### Search over share of Cd replaced by Zn for a target volume per atom of CdSe (zinc blende)

The volume per atom of CdSe (zinc blende) should reach 28.4 Å³ within 0.3 Å³. The share of Cd replaced by Zn is varied to find the point. Method: PBE+D3(BJ), program: SIESTA. The available settings are 0, 25, 50, 75 and 100 %. No others can be run.

The search starts at 100 %, which gives 22.6 Å³.

Run one was at an extreme setting. The value was below the target. Only one direction is left to search. 50 % was tried next. Result: 25.3 Å³.

Not far enough yet. Going on to 25 % gives 26.7 Å³.

The value moved toward the target but did not reach it. 0 %, further on, gives 28.3 Å³.

The target was 28.4 Å³. This result is within the tolerance. No further runs are needed.